Finding a match for a given shear modulus in crystals that contain rhenium

Which of these 9 crystals that contain rhenium has a shear modulus of 69 GPa, within 2 GPa? We calculate the shear modulus one candidate at a time, using PET-OMAD-S in UPET.

The table lists the volume per atom for each candidate, from earlier calculations.

| candidate | structure | volume per atom (Å³) |
|---|---|---|
| ZnAlRe2Mo2 | Cm | 14.507 |
| Re6WMo | P-6m2 | 14.854 |
| TiTaRe2 | Pmmm | 15.323 |
| RhRe | P4/mmm | 13.939 |
| ReSb4 | P-1 | 25.992 |
| Re2SiGe | P2_1 | 14.007 |
| ReW2O9 | P-3m1 | 13.582 |
| Ti4Fe3Re | Im-3m | 13.078 |
| TaVRe | Imma | 15.339 |

Earlier results on crystals that contain rhenium are used here. In that group, the shear modulus is mostly lower where the volume per atom is larger.

First candidate: RhRe. Its shear modulus is 183 GPa. Too high. Next is a crystal with a larger volume per atom: ReSb4, at 25.992 Å³. It gives 36 GPa. Too low, so we look for a smaller volume per atom. TaVRe has 15.339 Å³. It gives 76 GPa. The search ends here without a match. The expected volume per atom lies between 15.339 Å³ and 25.992 Å³. This follows from the data collected and the rule used to pick candidates. The untried candidates all lie outside this range. TaVRe came closest, with 76 GPa.